### Screening crystals of four elements for a crystal with a given mean nearest-neighbour distance

We want to find, among 9 crystals of four elements, one whose mean nearest-neighbour distance is 2.053 Å to within 0.030 Å. Each candidate is calculated in turn with PET-OMAD-S in UPET. Below we list the mean atomic mass of all candidates, which is already known.

```
candidate   structure  mean atomic mass (u)
BaZr2PbO6        I4mm                    62
KScZr2O6         Pmm2                    36
AlGa3InP5         R3m                    51
YAlGaN3          P3m1                    38
LuAlGaN3         Imm2                    52
CsKPb2I6       P4/mmm                   135
Si4GeSn2C5         Cm                    40
AlAgSiSe4         I-4                    68
CsKMgS2         P-4m2                    52
```

Since earlier results for crystals of four elements show that a higher mean atomic mass mostly goes with a larger mean nearest-neighbour distance, this trend serves as a guide in the search.

1. The first candidate is BaZr2PbO6, and its mean nearest-neighbour distance comes out as 2.179 Å.
2. The value lies above the target, so the next candidate should have a lower mean atomic mass. We choose LuAlGaN3 (52 u) and obtain 2.072 Å.

This is the crystal we wanted, and the search ended after two runs.